Search of crystals that contain bismuth for a wanted formation energy

It was to be found which of 12 crystals that contain bismuth reaches a formation energy of -1.63 eV/atom, within 0.06 eV/atom. For this, the candidates were calculated one at a time with r2SCAN+D3(BJ)-ATM, using the unnamed plane-wave code. For each candidate the volume per atom was known beforehand from earlier calculations, as shown in the following table.

```json
[
  {"candidate": "Ga4In4Bi3SbAs4", "structure": "R3m", "volume per atom (Å³)": 29.45},
  {"candidate": "Bi4Se3O3", "structure": "C2", "volume per atom (Å³)": 23.83},
  {"candidate": "CdBiBrO2", "structure": "P2_1/m", "volume per atom (Å³)": 19.91},
  {"candidate": "Bi2SeO6", "structure": "Ccce", "volume per atom (Å³)": 13.80},
  {"candidate": "NbBiC2", "structure": "P6_3mc", "volume per atom (Å³)": 19.27},
  {"candidate": "Ba2TaBiO6", "structure": "C2/m", "volume per atom (Å³)": 15.66},
  {"candidate": "GeBiTe3", "structure": "P-31m", "volume per atom (Å³)": 34.44},
  {"candidate": "Sn2Bi2O7", "structure": "Fd-3m", "volume per atom (Å³)": 13.55},
  {"candidate": "In4Bi3Sb", "structure": "P-43m", "volume per atom (Å³)": 37.19},
  {"candidate": "Cd2Bi2BrClO4", "structure": "Pm", "volume per atom (Å³)": 19.35},
  {"candidate": "GaBiTeSe2", "structure": "R3m", "volume per atom (Å³)": 27.04},
  {"candidate": "TaBiBr8", "structure": "P2/m", "volume per atom (Å³)": 32.46}
]
```

In the search, use was made of earlier results for crystals that contain bismuth, which show that a higher formation energy is mostly found together with a larger volume per atom.

The first candidate taken was Cd2Bi2BrClO4, and its formation energy came out as -1.38 eV/atom. To bring the result down, NbBiC2 was taken next, as its volume per atom of 19.27 Å³ is smaller. It gave 0.66 eV/atom. The rule of thumb did not hold for NbBiC2: its result lies further from the target. So more than the volume per atom counts, and further candidates were calculated. To bring the result down, Sn2Bi2O7 was taken next, as its volume per atom of 13.55 Å³ is smaller. It gave -1.65 eV/atom. This agrees with the target of -1.63 eV/atom within the tolerance, and the search was concluded with this crystal. In total, three runs were made.